# The biaxial strain in the (010) plane at which GePbSeS (Pmc2_1) reaches a given volume per atom

This part of the data set asks at which biaxial strain in the (010) plane the volume per atom of GePbSeS (Pmc2_1) reaches 23.584 Å³, within 0.004 Å³. The answer comes from calculations with PET-OMAD-S in UPET. Calculations exist at -1.5, -1, -0.5 and 0 %. Settings in between were not run.

A first run is made at 0 %. It gives 23.594 Å³.

Because stretching a crystal usually gives it more volume, a value that is too high tells us which side to search next. The next setting is −0.5 %, with a result of 23.584 Å³. That lies close enough to the target of 23.584 Å³, so no further runs are needed.